# Finding a match for a given shear modulus in crystals that contain nitrogen

There are 12 crystals that contain nitrogen. We need one with a shear modulus of 110.1 GPa within 5.0 GPa. Each candidate is run separately with PBEsol in VASP.

Earlier calculations give the formation energy of each candidate:

```
candidate            formation energy (eV/atom)
Sc3InN4 (Pmmm)                           −1.495
Sc6In2CN (Fm-3m)                         −0.992
LaIn2N3 (P-3m1)                          −0.363
V4C3N (Pm-3m)                            −0.703
RbN3 (R-3m)                              −0.238
Li4BrN (R-3m)                            −0.853
MgSiSbN (P3m1)                           −0.368
Hf2Nb2PC2N (I4/mmm)                      −0.858
InBPN (R3m)                              −0.226
GaAlN2 (Pmn2_1)                          −1.069
In4P3N (P-43m)                           −0.063
Al2BN3 (P3m1)                            −1.162
```

In earlier results for crystals that contain nitrogen, formation energy and shear modulus mostly move in opposite directions. A higher formation energy points to a lower shear modulus. The next candidate is picked on that basis.

1. Sc3InN4 is calculated first and gives 136.9 GPa.
2. Too high, so we look for a higher formation energy. Al2BN3 has −1.162 eV/atom. It gives 111.7 GPa.

The target was 110.1 GPa. This crystal meets it, so the search stops.